**WMo3 (Cmmm): adjusting strain along [010] under uniaxial stress to reach a chosen mean nearest-neighbour distance**

Task for WMo3 (Cmmm): tune the strain along [010] under uniaxial stress until the mean nearest-neighbour distance hits 2.6913 Å, within 0.0030 Å. All runs use PBEsol in GPAW. We can run the calculations only at -4.5, -3, -1.5 and 0 %.

At -3 % the calculation returns 2.6701 Å. So far the value is too low, and stretching a crystal usually moves its atoms apart. This points to -1.5 % as the next setting. It gives 2.6923 Å. That lies close enough to 2.6913 Å, and the search ends after two runs.